This search looks for the strain along [010] under uniaxial stress that gives MgZn2CdTe4 (Pmm2) a volume per atom of 32.809 Å³, within 0.040 Å³. All runs use PBE in VASP. The available settings are 0, +1.5, +3 and +4.5 %. No others can be run.

The first run is at 0 %. It gives 32.354 Å³. The result is too low. From physics, stretching a crystal usually gives it more volume. That points to +3 % as the next setting. +3 % gives 32.737 Å³. The last step went the right way but not far enough. The next run is at +4.5 %. It gives 32.915 Å³. The target 32.809 Å³ lies between the results for +3 % and +4.5 %. These two are neighbours among the available settings. Both results are outside the tolerance. The closest is +3 %, at 32.737 Å³. Linear interpolation puts the target at about +3.6 %.